Which of the 14 crystals that contain oxygen reaches a density of 6.66 g/cm³, within 0.20 g/cm³, follows from calculations with PBEsol in Quantum ESPRESSO, run for one candidate at a time.

The table below gives the known mean atomic mass for all candidates.

```
candidate         structure  mean atomic mass (u)
KHf2BiO6             P4/mmm                  70.1
La2ScFeO6            P4/mmm                  47.5
Sb2PIO               P4/nmm                  83.5
Ba2CaWO6               I4/m                  59.5
Sc2SeO2              I4/mmm                  40.2
HfTiO4                 Pmmm                  48.4
Mg2ZnO3               P-3m1                  27.0
Hf2NbO6               P-3m1                  60.7
Pb4Sb2O              I4/mmm                 155.5
WMoCO                  P3m1                  77.0
LaCuSeO              P4/nmm                  74.4
CaNbO3     cubic perovskite                  36.2
La2InRuO6              I4/m                  59.0
TiSnO4                 Cmmm                  38.4
```

The search relies on a trend from earlier results for crystals that contain oxygen: where the mean atomic mass is higher, the density is mostly higher as well.

1. A calculation for KHf2BiO6, the first candidate, gives a density of 8.58 g/cm³.
2. The result exceeds the target. The search moves to a lower mean atomic mass and takes Sc2SeO2 (40.2 u), which gives 4.63 g/cm³.
3. A linear estimate from the last two results places the target near a mean atomic mass of 55.6 u. The closest candidate left is La2InRuO6, at 59.0 u, which yields 7.58 g/cm³.
4. By a linear estimate, the target corresponds to a mean atomic mass of about 53.1 u. Of the candidates left, HfTiO4 with 48.4 u comes closest and returns 7.01 g/cm³.
5. Too high. A candidate with a lower mean atomic mass follows, namely La2ScFeO6 at 47.5 u, and yields 6.58 g/cm³.

This crystal meets the target of 6.66 g/cm³, so no further candidate follows.